## Matching a required density within a set of crystals of space group R3m

A density of 5.91 g/cm³, with a tolerance of 0.20 g/cm³, is to be found among 13 crystals of space group R3m. Each candidate is calculated separately with SevenNet-0 in SevenNet 0.13.0. The mean atomic mass is already known for every candidate and is listed below.

<table>
<tr><th>candidate</th><th>mean atomic mass (u)</th></tr>
<tr><td>BeCd3SeS3</td><td>65.2</td></tr>
<tr><td>BaHfO2</td><td>87.0</td></tr>
<tr><td>Hf2NiPtGe2</td><td>126.0</td></tr>
<tr><td>In2AsN</td><td>79.6</td></tr>
<tr><td>Si6Ge</td><td>34.4</td></tr>
<tr><td>Nb2MnCoSb2</td><td>90.5</td></tr>
<tr><td>RuBiO3</td><td>71.6</td></tr>
<tr><td>MgZnAl3GaO8</td><td>26.3</td></tr>
<tr><td>Al3InSb2P2</td><td>62.7</td></tr>
<tr><td>SiSn</td><td>73.4</td></tr>
<tr><td>Mg3Hg2SeS4</td><td>68.1</td></tr>
<tr><td>Hf2Ti2MoN5</td><td>61.9</td></tr>
<tr><td>AlAuAsI</td><td>106.4</td></tr>
</table>

The choice was guided by a trend seen in earlier results for crystals of space group R3m: a higher mean atomic mass mostly comes with a higher density.

A first calculation for SiSn yields 4.40 g/cm³.

As the result is below the target, Nb2MnCoSb2 was chosen next for its higher mean atomic mass (90.5 u). This gives 8.40 g/cm³.

A linear estimate from the last two results places the target near a mean atomic mass of 79.9 u. The closest remaining candidate is In2AsN, at 79.6 u, which gives 5.96 g/cm³.

This is therefore the crystal that was being looked for, with the target of 5.91 g/cm³ met within tolerance.